## The hunt through crystals of space group P4/mmm for a given formation energy

The goal is a crystal with a formation energy of −2.5996 eV/atom, within 0.1000 eV/atom, from a pool of 12 crystals of space group P4/mmm. Calculations with MACE-MPA-0, run in MACE, check the candidates one by one.

From earlier calculations, the mean nearest-neighbour distance of each candidate is already known:

| candidate | mean nearest-neighbour distance (Å) |
|---|---|
| NiRu2Si2Ge | 2.506 |
| La2Ti2TeO5 | 2.240 |
| La2TiAlS6 | 2.526 |
| NaGaO2 | 2.070 |
| La2MgTiO6 | 2.089 |
| Ca2TaAlO6 | 2.054 |
| Co2AgW | 2.614 |
| ZrRu2W | 2.745 |
| CaTi3O6 | 2.095 |
| Ca2ZrPbO6 | 2.257 |
| HfGeN2 | 2.254 |
| Fe2Co2NiPd | 2.459 |

The search is guided by earlier results for crystals of space group P4/mmm, in which a larger mean nearest-neighbour distance usually came with a higher formation energy.

The first candidate is CaTi3O6, with a formation energy of −2.7986 eV/atom. The result is too low. Aiming higher, we pick a candidate with a larger mean nearest-neighbour distance, namely La2Ti2TeO5 with 2.240 Å, and obtain −2.6676 eV/atom. This crystal meets the target, and the search stops here.